Picking one of the crystals that contain aluminium by its maximum zone-centre phonon frequency without LO shift

The goal is a maximum zone-centre phonon frequency without LO shift of 284.6 cm⁻¹, within 20.0 cm⁻¹. The candidates are 12 crystals that contain aluminium. We calculate them one after the other with LDA, using VASP. For each candidate, the mean nearest-neighbour distance is known from earlier work. Here are the values.

```
candidate           mean nearest-neighbour distance (Å)
Ba2TaAlO6 (P4/mmm)                                 2.12
TaAl2W (P4/mmm)                                    2.74
AlN (rock salt)                                    2.01
AlCo2Pb2 (P-3m1)                                   2.51
Al2AgAu (Cmmm)                                     2.62
Al2CS (P3m1)                                       2.02
MgAl2 (CdI2 type)                                  2.85
Ba2TaAlO6 (Fm-3m)                                  2.13
ZrTaAl2 (P4/mmm)                                   2.85
AlNi2Mo (Heusler)                                  2.51
ZnAl2Se2S2 (Cmm2)                                  2.31
LiAlAu2 (Heusler)                                  2.67
```

For crystals that contain aluminium, earlier results show that a larger mean nearest-neighbour distance mostly goes with a lower maximum zone-centre phonon frequency without LO shift. We use this to pick the next candidate.

The first candidate is AlN. The calculation gives 481.8 cm⁻¹. The result is too high. Next comes a crystal with a larger mean nearest-neighbour distance. We take ZnAl2Se2S2 (2.31 Å) and get 443.6 cm⁻¹. The result is too high, so we go to a larger mean nearest-neighbour distance. The next candidate is AlCo2Pb2 (mean nearest-neighbour distance 2.51 Å). We get 379.6 cm⁻¹. Too high. We move to a larger mean nearest-neighbour distance and choose LiAlAu2, whose mean nearest-neighbour distance is 2.67 Å. The result is 387.2 cm⁻¹. The rule of thumb fails for LiAlAu2. Its result moved away from the target. So the mean nearest-neighbour distance alone does not decide it. We go on. Since the value is too high, a larger mean nearest-neighbour distance is needed. MgAl2 has 2.85 Å and gives 284.1 cm⁻¹. For MgAl2 we get 284.1 cm⁻¹. This is close enough to 284.6 cm⁻¹, so we stop here.